For Si (diamond), which pressure gives a band gap of 0.537 eV within 0.005 eV? Calculations with PBEsol in GPAW 26.7.0 decide. The admissible settings are 0, 1.5, 3, 4.5 and 6 GPa, and no others.

Run 1 (3 GPa): 0.491 eV. The result falls short of the target. To find the direction, a second run is made at 1.5 GPa, giving 0.510 eV. By a straight line through the last two points, the target lies at about −0.6 GPa. Next run at 0 GPa, the nearest possible setting, gives 0.537 eV. The result lies within the tolerance around the target 0.537 eV. The search stops after three runs.